A search was made for the pressure that brought the Fermi velocity of Tc (hcp) to 5.73 ×10⁵ m/s, within 0.04 ×10⁵ m/s, using calculations with PBE in FLEUR MaX-R8.1. The crystal structures had been relaxed beforehand with PBEsol. The calculations were restricted to 0, 5, 10 and 20 GPa, and no other settings were available.

At 0 GPa, the initial calculation yielded 5.36 ×10⁵ m/s. Because the opening run sat at an extreme of the range and its result fell short of the target, the search continued from the one side left open. Setting 5 GPa was tried next and yielded 5.48 ×10⁵ m/s. Drawing a straight line through the two most recent results gave an estimate of about 15.4 GPa. At 20 GPa, the nearest setting available, the value was 5.82 ×10⁵ m/s. Since the target fell between the values at 5 GPa and 20 GPa, an intermediate setting, 10 GPa, was chosen next. The result was 5.60 ×10⁵ m/s. No available setting met the tolerance. The target, 5.73 ×10⁵ m/s, fell between the results at 10 GPa and 20 GPa, and of these 20 GPa came nearest, giving 5.82 ×10⁵ m/s. Linear interpolation between them suggested a setting of about 15.9 GPa.